The task is to find a crystal among 12 crystals of space group P-6m2 whose density is 5.18 g/cm³. A deviation of 0.30 g/cm³ is allowed. We calculate one candidate after another with SevenNet-0 in SevenNet. The mean atomic mass is already known for each candidate. The table lists it.

```
candidate   mean atomic mass (u)
ZrHf4Al3                     111
GeSnO4                        43
Zn2PBr                        60
RbCdCO3F                      40
LiYGa4                        62
InCuPCl                       61
LaMgGa                        78
Gd2GaAu2Sb                   150
MnCo3                         58
La4Bi2O3                     114
KCdGeO3F                      42
Na3BrCl2                      37
```

Among crystals of space group P-6m2, a higher mean atomic mass mostly goes with a higher density. This is known from earlier results. It guides the choice of candidates.

The first candidate is Gd2GaAu2Sb. Its density comes out as 10.67 g/cm³. Too high. We move to a lower mean atomic mass and choose LaMgGa (78 u). The result is 5.05 g/cm³. This crystal meets the tolerance. The search ends after two runs.